## Biaxial strain in the (0001) plane as a means to set the minimum direct gap of TiMnO3 (R3c)

At which biaxial strain in the (0001) plane does the minimum direct gap of TiMnO3 (R3c) come to 1.655 eV, within 0.009 eV? This is answered with r2SCAN in VASP 6.6.1. Runs are available only at -2.4, -1.6, -0.8 and 0 %.

The first setting is -1.6 %. It gives 1.543 eV. This lies below the target. To find the direction, a second run is made at -0.8 %. The result is 1.598 eV. By a linear estimate from the last two runs, the target lies at about +0.03 %. The next run is at 0 %, the closest setting. It gives 1.657 eV. With this, the target is reached. Three runs were needed in total.

The table below lists all runs in the order in which they were made.

| strain (%) | minimum direct gap (eV) |
|---|---|
| -1.6 | 1.543 |
| -0.8 | 1.598 |
| 0 | 1.657 |